Target: a band gap of 7.012 eV for N (Pa-3), to within 0.005 eV, by varying the strain along [110] under uniaxial stress. Calculations were done with rev-vdW-DF2 in VASP. Calculations can only be run at the following settings: -3.6, -2.4, -1.2 and 0 %.

We started at 0 %, which gives 7.098 eV.

Starting from an extreme setting gave a value above the target. That leaves only the settings on one side, and -2.4 % comes next, at 7.011 eV. That falls within the tolerance, which ends the search after two runs.